The question considered here is which strain along [110] under uniaxial stress brings the volume per atom of AgGaS2 (I-42d) to 22.14 Å³, to within 0.01 Å³. It is answered by calculations in MACE with MACE-MPA-0. Runs were possible at -1.2, 0, +1.2 and +2.4 % only, and the discussion below is confined to these settings.

A first run is made at 0 %, yielding 22.22 Å³. At -1.2 %, the calculation gives 22.14 Å³. This setting was selected because the preceding value was too high and because stretching a crystal usually gives it more volume. This is sufficiently close to the target value of 22.14 Å³, and the search ends here.